## Search for a wanted transverse speed of sound among crystals of space group Pmn2_1 that contain germanium

The goal is a transverse speed of sound of 2.88 km/s, within 0.05 km/s, and the candidates are 10 crystals of space group Pmn2_1 that contain germanium. Calculations with PBEsol in the unnamed plane-wave code are done for one candidate at a time. The table below lists the mean nearest-neighbour distance of every candidate, taken from earlier calculations.

| candidate | mean nearest-neighbour distance (Å) |
|---|---|
| ZrGeO4 | 1.942 |
| Ge7Sn | 2.480 |
| PdPtSiGe | 2.458 |
| TiPtSiGe | 2.522 |
| IrGeP | 2.356 |
| CoPtSiGe | 2.343 |
| HfGeO4 | 1.942 |
| Ge7C | 2.230 |
| SiGe7 | 2.426 |
| NiPtSiGe | 2.365 |

Earlier results for crystals of space group Pmn2_1 that contain germanium show that those with a larger mean nearest-neighbour distance mostly have a lower transverse speed of sound. This guides the choice of candidates. The first candidate is Ge7C, and its transverse speed of sound comes out at 3.03 km/s. This is too high, so the next candidate has a larger mean nearest-neighbour distance: CoPtSiGe, whose mean nearest-neighbour distance is 2.343 Å. It gives 2.87 km/s. The result lies within the tolerance, which makes this the crystal the search set out to find.